Sought: the biaxial strain in the (111) plane at which the mean nearest-neighbour distance of SiGe3C4 (P-43m) reaches 1.9197 Å, within 0.0030 Å. This is answered by calculations with MACE-MPA-0 in MACE. Calculations are possible at -3, -1.5, 0, +1.5 and +3 % and at no other setting.

The search begins at 0 %, which gives 1.9552 Å. So far the result is too high. It is known that stretching a crystal usually moves its atoms apart. The next setting was therefore −1.5 %, which gave 1.9374 Å. A straight line through the two latest results meets the target at about −3.0 %. The setting −3 % is taken as nearest and gives 1.9201 Å. This result lies within the tolerance, so no further runs are needed. Total: three runs.